## Screening crystals that contain cerium for a target mean nearest-neighbour distance

We look for a crystal among 10 crystals that contain cerium whose mean nearest-neighbour distance is 2.8490 Å, to within 0.0400 Å. Each candidate is calculated in turn, using PBE in the unnamed code.

The known mean atomic mass of each candidate is given in the following table.

```json
[
  {"candidate": "CeSnO4 (I4_1/amd)", "mean atomic mass (u)": 53.80},
  {"candidate": "CeS (rock salt)", "mean atomic mass (u)": 86.09},
  {"candidate": "CeTeO (half-Heusler)", "mean atomic mass (u)": 94.57},
  {"candidate": "Ce2SiSnO8 (I-4m2)", "mean atomic mass (u)": 46.25},
  {"candidate": "CeSiO4 (I4_1/amd)", "mean atomic mass (u)": 38.70},
  {"candidate": "Ce2AlRuO6 (I4/m)", "mean atomic mass (u)": 50.43},
  {"candidate": "Ce2TaPO8 (Cm)", "mean atomic mass (u)": 51.68},
  {"candidate": "SrCeO3 (P3m1)", "mean atomic mass (u)": 55.15},
  {"candidate": "CeO2 (rutile)", "mean atomic mass (u)": 57.37},
  {"candidate": "CeIrSi3 (I4mm)", "mean atomic mass (u)": 83.32}
]
```

The choice of candidates follows a trend seen in earlier results for crystals that contain cerium. In these, a higher mean atomic mass usually comes with a larger mean nearest-neighbour distance. The calculation for CeSiO4 comes first. It yields 1.7606 Å. The value is below the target. The next candidate needs a higher mean atomic mass. CeS has 86.09 u and gives 2.8437 Å. This is the crystal that was looked for. No further candidates need to be checked.